We search 11 crystals that contain aluminium for a Young's modulus of 75.10 GPa, within 7.00 GPa, calculating one candidate at a time with PET-OMAD-S+D3(BJ) in UPET.

Here is the formation energy for each candidate, taken from earlier calculations.

```
candidate     structure  formation energy (eV/atom)
Al4SbAs3            R3m                     −0.2523
Al5InP6            P3m1                     −0.4386
Al2SbAs            Ima2                     −0.1650
ScAlN2           P4/mmm                     −1.6891
AlGaPN             P3m1                     −0.5542
AlGa2N3            P3m1                     −0.9688
AlBAsN            P-6m2                     −0.1442
Al3In5P4N4         P3m1                     −0.1856
AlGaInN3           P3m1                     −0.6809
Al2SbAs           P-4m2                     −0.1688
AlSb        zinc blende                     −0.0300
```

For crystals that contain aluminium, earlier results tell us something useful: when the formation energy is higher, the Young's modulus is mostly lower. So we let the formation energy steer the search. First up is Al4SbAs3. It comes out at 83.84 GPa. That is too high, so we pick a crystal with a higher formation energy: Al3In5P4N4, at −0.1856 eV/atom, which gives 93.86 GPa. The result for Al3In5P4N4 moves away from the target, against the rule of thumb, so formation energy is not all that matters. We keep searching. Since we're above the target, we try AlBAsN, with its higher formation energy of −0.1442 eV/atom. It gives 98.34 GPa. With AlBAsN, we move further from the target instead of closer. So formation energy doesn't decide everything, and we go on. Since we're above the target, we try AlSb, with its higher formation energy of −0.0300 eV/atom. It gives 77.01 GPa. Here we find it: this is the crystal we are after.